Which of 11 crystals of three elements has an elastic constant C33 of 88 GPa, within 10 GPa? This is found by calculations with PET-OMat-S in UPET 0.3.1, one candidate at a time.

The volume per atom of each candidate is known from earlier calculations. The values are listed below.

```
candidate  structure  volume per atom (Å³)
CoPt2Si6      I4/mmm                15.063
Ti2PN         P4/mmm                12.728
Au3Sn2Sb4      P-3m1                26.727
VIn3O6            R3                12.608
TiNbCo4         R-3m                12.446
ZrNiSi4         R-3m                15.878
CuAuSn2         P3m1                21.600
Li6CoPb2       P-62m                18.749
VWN2           P-3m1                 9.494
Sc2GaN3       I4/mmm                11.072
Al3AsP2         P3m1                21.728
```

For crystals of three elements, earlier results indicate that a larger volume per atom mostly goes with a lower elastic constant C33. The candidates are chosen with this in mind. A first calculation is made for TiNbCo4. It gives 350 GPa. Too high a value is found. Next comes CuAuSn2, whose volume per atom is larger, at 21.600 Å³. The result is 128 GPa. By a linear estimate, a volume per atom of about 23.249 Å³ is needed. The closest remaining candidate is Al3AsP2 (21.728 Å³). The result is 153 GPa. For Al3AsP2, the value moved the wrong way. The volume per atom is therefore not the only factor. The search goes on. With the value too high, Au3Sn2Sb4 follows, having a larger volume per atom of 26.727 Å³. It gives 87 GPa. With this crystal, the search is complete after four runs.